## Share of Al replaced by Ga as a means of setting the ionisation energy of AlTe (single layer)

For AlTe (single layer), we seek the share of Al replaced by Ga that yields an ionisation energy of 5.537 eV to within 0.007 eV, by means of PBE0@PBE calculations in GPAW. Structural relaxation was carried out beforehand at the r2SCAN level. No settings other than 0, 25, 50 and 75 % were included in the calculations.

The search begins at 25 %, where the value is 5.591 eV. This exceeds the target, and a single run does not indicate the direction of change, so a second run is performed at 50 %, giving 5.666 eV. A linear estimate based on the last two runs places the target near 7 %. The closest setting available is 0 %, which yields 5.534 eV. This value meets the target within the tolerance, and no further calculations are required.